To find the biaxial strain in the (10-10) plane at which WS2 (R3m) had a minimum optical phonon frequency of 311.12 cm⁻¹, within 0.20 cm⁻¹, a series of GFN1-xTB calculations was run in tblite. Runs could be performed only at -2, -1, 0, +1 and +2 %.

A first run was made at 0 % and gave 309.88 cm⁻¹. The value lay below the target, but one run did not indicate the direction of change. A second run at +1 % gave 306.20 cm⁻¹.

Since the last step had led away from the target, the search turned to the other side, to -2 %, which gave 311.08 cm⁻¹. The search was therefore finished, having reached 311.12 cm⁻¹ within the tolerance.